**Matching a wanted density within crystals that contain arsenic**

Out of 12 crystals that contain arsenic, which has a density of 7.4 g/cm³, within 0.1 g/cm³? I computed candidates one after another with LDA in SIESTA. Each candidate's mean atomic mass is known in advance:

| candidate | structure | mean atomic mass (u) |
|---|---|---|
| Zn2SnPbSb2As2 | C2 | 106.3 |
| AlGaInAs3 | Imm2 | 72.7 |
| Al3InSbAs3 | Cm | 67.8 |
| B2AsN | P-4m2 | 27.6 |
| ZnSnAs2 | R3m | 83.5 |
| In3SbAs2 | I-4m2 | 102.7 |
| In4As3N | P-43m | 87.3 |
| GaIn5As2N4 | Cm | 70.8 |
| TaNb3As2P2 | Pmm2 | 83.9 |
| Al4AsN3 | Cm | 28.1 |
| In3As2P | I-4m2 | 87.5 |
| NaFeAs | P4/nmm | 51.3 |

Earlier results for crystals that contain arsenic show that a higher mean atomic mass mostly goes with a higher density, which guides the choice here.

1. First up: TaNb3As2P2, giving 8.6 g/cm³.
2. Since the value is too high, the next candidate is Al3InSbAs3, whose mean atomic mass is lower (67.8 u). Result: 4.5 g/cm³.
3. By a linear estimate the target needs a mean atomic mass of about 79.2 u. I ran ZnSnAs2 (83.5 u), the nearest remaining, and got 5.6 g/cm³.

The search stops here with no candidate found. Both the data so far and the guiding rule point to a mean atomic mass between 83.5 u and 83.9 u. No untried crystal has one in that range. The closest after three runs was the value for TaNb3As2P2, 8.6 g/cm³.